The density of states near the Fermi level of crystals of space group P6_3/mmc: a screening study

Here the question is which of 8 crystals of space group P6_3/mmc reaches a density of states near the Fermi level of 0.201 states/eV per atom, give or take 0.020 states/eV per atom. The density of states near the Fermi level is computed for one candidate at a time, with r2SCAN+D3(BJ)-ATM in the unnamed plane-wave code.

The volume per atom of each candidate is known from earlier calculations and is listed in the table below.

| candidate | volume per atom (Å³) |
|---|---|
| Ru2B3 | 9.299 |
| LaGaAu | 23.463 |
| NbO2 | 12.418 |
| NbSe2 | 22.570 |
| TaC | 12.957 |
| TaO2 | 12.446 |
| DyZnTl | 22.821 |
| W2N3 | 11.250 |

Earlier results for crystals of space group P6_3/mmc show that those with a larger volume per atom mostly have a higher density of states near the Fermi level, and we use this to guide the choice.

The first candidate is NbO2, and its density of states near the Fermi level comes out as 0.726 states/eV per atom. Since the result is above the target, the next candidate should have a smaller volume per atom. We choose Ru2B3 (9.299 Å³), which gives 0.191 states/eV per atom. That is within the tolerance, so the search ends with this crystal.